One at a time, 14 crystals that contain carbon are examined with PBE in SIESTA 5.4.2 to find a crystal whose density comes to 12.836 g/cm³, within 0.400 g/cm³.

The mean atomic mass is already known for each candidate and is listed in the following table.

```
candidate    structure  mean atomic mass (u)
Si9C                Cm                    26
TaWCO             P3m1                    98
Zr3C              R-3c                    71
Si3CO8            Fmm2                    19
Sr2AuC            Cmcm                    96
Si4Ge3C3          Imm2                    37
Ti2Ta2CN3         Pmm2                    64
YCoC2             Amm2                    43
NaLi2C3N3O3         Cm                    14
NaLiCO3           C2/m                    15
Na2LiC3N3O3         Cm                    15
Hf4C3N           Pm-3m                    96
Ti4C3N            R-3m                    30
Si2Ge3Sn2C        Amm2                    65
```

The choice of candidates is guided by a trend seen in earlier results for crystals that contain carbon, in which a higher mean atomic mass is mostly accompanied by a higher density. Beginning with Si2Ge3Sn2C, the density is found to be 4.804 g/cm³. Since the value is too low, the next candidate should have a higher mean atomic mass. Sr2AuC, with 96 u, gives 6.194 g/cm³. The last result lies below the target, which points to a crystal with a higher mean atomic mass. TaWCO, at 98 u, produces 12.675 g/cm³. This is the crystal the search was meant to find, and it took three runs to reach it.